The question is which biaxial strain in the (100) plane brings the band gap of W2Mo2TeSe7 (Pm) to 0.921 eV, within 0.010 eV. Calculations with LDA in SIESTA 5.4.2 answer it. All crystal structures come from a prior relaxation with rev-vdW-DF2. Runs are available only at -1.5, -0.75, 0, +0.75 and +1.5 %.

At -1.5 % the result is 0.962 eV.

Run one sat at the edge of the available settings and came out too high. With one side left to search, -0.75 % is next. Result: 0.917 eV.

The target was 0.921 eV. This result is within tolerance, and the search stops here.